In this example we had 12 crystals of three elements and wanted to find one with a maximum lasting d-shell moment of 0.582 μB, within 0.100 μB. We calculated the maximum lasting d-shell moment with PBEsol+DMFT in w2dynamics, one candidate at a time. Before these calculations, the crystal structures had been relaxed with PBEsol. DMFT describes the paramagnet at 600 K. Before starting, we collected the maximum instantaneous d-shell moment of every candidate from earlier calculations, as shown in the following table.

| candidate | max. instantaneous moment of a d shell (μB) |
|---|---|
| TiVO4 (Pmn2_1) | 1.58 |
| NbSi3O8 (Cmmm) | 1.47 |
| TiTa3N2 (P3m1) | 1.49 |
| MnNiF6 (R-3) | 3.08 |
| W3MoN4 (P3m1) | 1.75 |
| Fe2Ni5Pd (I4/mmm) | 2.83 |
| FeRu2Sn3 (Imma) | 2.72 |
| CaMoO3 (I4/mcm) | 1.79 |
| FeRh2Te4 (P-1) | 1.95 |
| RuWN2 (P3m1) | 1.57 |
| ZnMoO3 (R-3) | 1.72 |
| Fe4SeS5 (C2) | 1.63 |

Our choice was guided by earlier results for crystals of three elements. In those, a larger maximum instantaneous d-shell moment had mostly come with a larger maximum lasting d-shell moment.

As the first candidate we took W3MoN4. The result was 0.117 μB. The last value was too low, so we looked for a larger maximum instantaneous d-shell moment. With 1.95 μB, FeRh2Te4 fit, and it gave 1.191 μB. A straight line through the last two results gave about 1.84 μB for the maximum instantaneous d-shell moment we needed. The closest candidate still available was CaMoO3, at 1.79 μB, and it gave 0.620 μB. This was the crystal we had been looking for, so the search stopped here.